## Finding a target maximum zone-centre phonon frequency without LO shift among crystals that contain barium

Among 12 crystals that contain barium, one with a maximum zone-centre phonon frequency without LO shift of 145.9 cm⁻¹, within 20.0 cm⁻¹, is sought. Calculations use MACE-MPA-0 in MACE, for one candidate at a time.

The table below gives the volume per atom of every candidate. These values come from earlier calculations.

```
candidate    structure  volume per atom (Å³)
BaMoSb2         I4/mmm                 29.05
CsBa2AsCl2       P-6m2                 39.34
BaZr2PbO6       P4/mmm                 15.17
Ba2AlOsO6        Fm-3m                 12.78
BaSrSn2S6         Imm2                 25.40
Ba2LaTaO6          R-3                 16.62
Ba3HfTi2O9        Cmmm                 13.70
BaPbSO2         P4/mmm                 20.47
BaBe2Sb2        I4/mmm                 24.47
Ba3In2Se3O3       Imm2                 26.24
BaZrHfPbO6         I-4                 14.77
BaCaSn2O6         Imm2                 13.87
```

Among crystals that contain barium, earlier results link a larger volume per atom to a lower maximum zone-centre phonon frequency without LO shift in most cases. This guides the search.

First comes BaPbSO2. Its result is 357.8 cm⁻¹. The value exceeds the target. A larger volume per atom is called for. BaMoSb2 has 29.05 Å³ and gives 164.7 cm⁻¹. This meets the target of 145.9 cm⁻¹, so the search ends here.